The goal is a longitudinal speed of sound of 6.389 km/s, within 0.070 km/s. The candidates are 14 crystals that contain antimony. We calculate them one after the other with PET-OMAD-S+D3(BJ), using UPET. Earlier calculations provide one more number per candidate, the mean nearest-neighbour distance. See the table.

\begin{tabular}{lrr}
\hline
candidate & structure & mean nearest-neighbour distance (Å) \\
\hline
ScSbTe2Se & P2\_1/m & 2.7460 \\
Ga4InSb5 & I-4m2 & 2.6351 \\
GaB2Sb2As & Imm2 & 2.1815 \\
Al2BSbAs2 & I-4m2 & 2.3300 \\
In4GeSb2Te & I-42m & 2.6728 \\
In2SbAs & P-4m2 & 2.6694 \\
Al2In5SbAs6 & Imm2 & 2.5651 \\
AlGaInSbAs2 & C2 & 2.5059 \\
Al2GaSb2As & I-4m2 & 2.5395 \\
Al2In4B2Sb3As5 & P1 & 2.3454 \\
Al2In4B2Sb3As5 & Pm & 2.3488 \\
Zn2SiGeSb4 & I-4 & 2.5744 \\
Al4SbAs3 & R3m & 2.4562 \\
Ta3SbO10 & Pm & 1.9210 \\
\hline
\end{tabular}

Among crystals that contain antimony, the longitudinal speed of sound is mostly lower where the mean nearest-neighbour distance is larger. This is known from earlier results. We choose candidates with it in mind.

1. First we calculate AlGaInSbAs2. Its longitudinal speed of sound is 4.257 km/s.
2. This is too low. So we pick a crystal with a smaller mean nearest-neighbour distance: GaB2Sb2As, with 2.1815 Å. It gives 5.292 km/s.
3. Too low. We move to a smaller mean nearest-neighbour distance and choose Ta3SbO10, whose mean nearest-neighbour distance is 1.9210 Å. The result is 6.360 km/s.

This value is close enough to 6.389 km/s. We have found our crystal.